Adjustment of pressure to obtain a given minimum optical phonon frequency in LiBC (P6_3/mmc)

Calculations with PET-MAD-S 1.6 in UPET 0.3.1 are used to identify the pressure that brings the minimum optical phonon frequency of LiBC (P6_3/mmc) to 180 cm⁻¹, within 1 cm⁻¹. The set of permitted settings comprises 0, 3, 6 and 12 GPa and nothing beyond these.

The search begins at 0 GPa, where the result is 171 cm⁻¹.

A result below the target at the outermost setting leaves only one direction open for the search. The calculation proceeds to 3 GPa, which gives 180 cm⁻¹.

This agrees with the target within the tolerance, so no further calculation is required.